**Which number of layers yields the wanted band gap for GaInSe2 (Cm)**

Task: find the number of layers at which the band gap of GaInSe2 (Cm) reaches 0.79 eV, within 0.03 eV. Calculations with rVV10 in VASP 6.6.1 answer this. Runs are possible only at 1, 2, 3 and 4 layers.

At 1 layer, the first result is 1.45 eV. Already at an end of the range, the first run gave a value that is too high. That leaves settings on one side only. Next is 3 layers, which gives 0.87 eV. That step moved toward the target, not far enough. A run at 4 layers yields 0.78 eV. This lies within the tolerance. Done in three runs.